**The share of Ti replaced by Sn that gives HfTi3O8 (Immm) a chosen lattice parameter b**

For HfTi3O8 (Immm), the lattice parameter b depends on share of Ti replaced by Sn. The aim is a value of 6.764 Å, within 0.010 Å. The calculations are done with PBE in Quantum ESPRESSO. The settings at which a calculation may be performed are restricted to 0, 33.3, 66.7 and 100 %.

The first result is 6.611 Å. It comes from the run at 0 %. The first value was too low. It came from a setting at the end of the range. Every other setting lies on the same side. We try 33.3 % and get 6.696 Å.

A linear estimate from the last two runs points to about 60 %. The run at 66.7 % is the nearest possible. Its value is 6.760 Å. The value is close enough to the target. No further runs are needed.

Here are all the runs described above. They are listed in the order they were made.

| share replaced (%) | b (Å) |
|---|---|
| 0 | 6.611 |
| 33.3 | 6.696 |
| 66.7 | 6.760 |